# Which biaxial strain in the (010) plane brings the volume per atom of Na2SiO3 (Cmc2_1) to a set value

At which biaxial strain in the (010) plane does Na2SiO3 (Cmc2_1) have a volume per atom of 13.078 Å³, within 0.020 Å³? To find out, we run PBEsol calculations in VASP at several settings. Calculations are available only at -1, 0, +1 and +2 %, so the answer has to be chosen from among these settings.

The first run, at 0 %, gives 12.915 Å³. We know that stretching a crystal usually gives it more volume. With the value so far too low, this tells us to continue with +1 %, and that run yields 13.067 Å³. This meets the target of 13.078 Å³ within the tolerance, which ends the search.